For In2Ge2O7 (Fd-3m), the question is which biaxial strain in the (001) plane brings the minimum direct gap to 2.246 eV, within 0.030 eV. This is answered by calculations with r2SCAN in GPAW 26.7.0. Runs are limited to -2, -1, 0, +1 and +2 %, and no intermediate settings are available.

We begin at 0 %, which gives 2.100 eV. The value falls short of the target. Since one run alone does not indicate the direction, we try +2 % next and obtain 1.684 eV. A straight line through the last two runs reaches the target at about −0.7 %. The nearest available setting is −1 %, which gives 2.191 eV.

Moving further in the same direction, to −2 %, is the next step, since the last one was right but insufficient. It gives 2.266 eV. This lies within the tolerance, and the search is complete after four runs in total. Interpolated between the calculated points, 2.246 eV is reached at about −1.73 %.